# A hunt through crystals that contain molybdenum for a given Fermi velocity

Among 11 crystals that contain molybdenum, we seek one whose Fermi velocity is 4.13 ×10⁵ m/s, within 0.10 ×10⁵ m/s. Calculations with PBE in GPAW 26.7.0 check the candidates one at a time. The structures themselves were not relaxed here. That was done before, with r2SCAN. The table below gives the mean atomic mass of each candidate, which is known in advance.

```
candidate        mean atomic mass (u)
HfMoSi2 (Pmm2)                  82.65
HfMoN2 (P-6m2)                  75.61
ZrMoN2 (P-6m2)                  53.80
TaMo3 (R-3m)                   117.20
NbMo3 (R-3m)                    95.19
AlRhRuMo (P4mm)                 81.73
MoN (NiAs type)                 54.98
TiNbMo2 (Imm2)                  83.17
NbMoCN (P3m1)                   53.72
ZrMoSi2 (Pmm2)                  60.84
TiMoN2 (P-6m2)                  42.96
```

Among crystals that contain molybdenum, a higher mean atomic mass mostly goes with a higher Fermi velocity, according to earlier results. The search uses this to pick the next candidate.

First up is HfMoN2, with a Fermi velocity of 4.47 ×10⁵ m/s. That is too high. So the next crystal should have a lower mean atomic mass. We pick ZrMoSi2, with 60.84 u. It gives 5.09 ×10⁵ m/s. The result for ZrMoSi2 moved away from the target, against the rule of thumb. So the mean atomic mass is not all that counts. The search goes on. To bring the value down, we need a lower mean atomic mass. TiMoN2 has 42.96 u and gives 4.18 ×10⁵ m/s. This crystal is the one that was sought, and the search stops.